At what biaxial strain in the (001) plane does the band gap of InP (zinc blende) reach 0.692 eV, to within 0.007 eV? We answer this with calculations using PBEsol+D3(BJ) in SIESTA. The set of available settings is limited to -1, -0.5, 0, +0.5 and +1 %.

The first calculation is made at 0 % and gives 0.752 eV.

Since the value is too high and one run cannot indicate the direction, we try -1 % next. This gives 0.768 eV.

Moving this way made things worse, so the next run is at +0.5 %, on the opposite side. It gives 0.695 eV.

This is within the tolerance, so the search stops here.